Question: for which biaxial strain in the (100) plane is the density of Zr2TaNbSi4 (P2/m) equal to 6.65 g/cm³, within 0.01 g/cm³? I settle it with calculations at the PET-OMAD-S level in UPET. Runs are only possible at -2, -1, 0, +1 and +2 %.

A first run at 0 % yields 6.68 g/cm³. With the value too high, I use the fact that stretching a crystal usually lowers its density and pick +2 % next. This gives 6.62 g/cm³. From the last two points, a straight line gives roughly +1.0 %. The closest setting I can use is +1 %, and it gives 6.65 g/cm³. I am now within the tolerance of the target and stop after three runs.